Calculations with PET-MAD-S 1.6 in UPET 0.3.1 are used to determine the biaxial strain in the (001) plane at which the in-plane stress of Al4Bi2O9 (Pbam) equals 3.2 GPa, within 0.4 GPa. It is assumed that runs are possible at -2, -1, +1 and +2 % and at no other settings.

At +1 %, the calculation yields 2.3 GPa. It is known that more stretching needs more tensile stress. With the current value too low, the setting is therefore moved to +2 %, and 4.5 GPa is obtained. Between +1 % and +2 %, which are neighbours among the available settings, the result passes through 3.2 GPa. Neither value is within the tolerance, however. The setting +1 % comes closest, giving 2.3 GPa. If a straight line is drawn between the two results, the target is met at about +1.4 %.